This search looks for the biaxial strain in the (001) plane that gives Al4AsP3 (P-4m2) a volume per atom of 21.490 Å³, with a tolerance of 0.020 Å³. All runs use PBE in ABINIT. Runs are available only at 0, +0.75, +1.5 and +2.25 %.

At +0.75 %, the first result is 21.662 Å³. It is known that stretching a crystal usually gives it more volume. The value so far being too high, 0 % was chosen next and gave 21.497 Å³. This meets the target of 21.490 Å³ within the tolerance, and the search stops after two runs.